# Finding the biaxial strain in the (111) plane that gives SiGe3C4 (P-43m) a chosen refractive index

We want to know at which biaxial strain in the (111) plane the refractive index of SiGe3C4 (P-43m) comes to 2.760, allowing a deviation of 0.003. Calculations with PBEsol in VASP 6.6.1 give the answer. Keep in mind that the settings are fixed in advance. Only -3, -1.5, 0, +1.5 and +3 % can be used.

The first run, at -1.5 %, gives 2.769. This is too high, and a single run does not show which way to go. So a second run is made at +1.5 %. It gives 2.819. The last step went the wrong way. So the next run is on the other side, at -3 %, and gives 2.755. Neither -3 % nor -1.5 % gives a result within the tolerance, although 2.760 lies between their results and no setting exists between them. Of the two, -3 % is closer, with 2.755. If we draw a straight line between the two results, it meets the target at about -2.5 %.